Crystals that contain lanthanum: locating a crystal by its density

Target: density equal to 5.025 g/cm³ within 0.100 g/cm³, among 10 crystals that contain lanthanum. Method PBEsol, code VASP 6.6.1, one candidate per run.

For guidance, the known mean atomic mass of every candidate is listed below.

```
candidate,structure,mean atomic mass (u)
La2Be3As4,P-6m2,67.17
LaGeB12,P4/mmm,24.38
La2Y2N3F3,Pm,55.46
LaCu,Pnma,101.23
NaLaAg10,P6/mmm,103.38
LaNi2Si3,P6/mmm,56.76
LaYGe2O7,C2,44.10
La4Ni3O8,I4/mmm,57.31
LiLaCdSbAs,Pmmm,90.99
LaMn2Ag3,P6/mmm,95.40
```

In crystals that contain lanthanum, the mean atomic mass and density have mostly moved together in earlier results: a higher mean atomic mass, a higher density. That is used to pick the next candidate. First candidate: La2Y2N3F3, with a density of 5.838 g/cm³. Above target, so the next candidate has a lower mean atomic mass: LaYGe2O7 at 44.10 u. It gives 5.001 g/cm³. That is close enough to 5.025 g/cm³ to be within the tolerance, so this crystal is the one sought.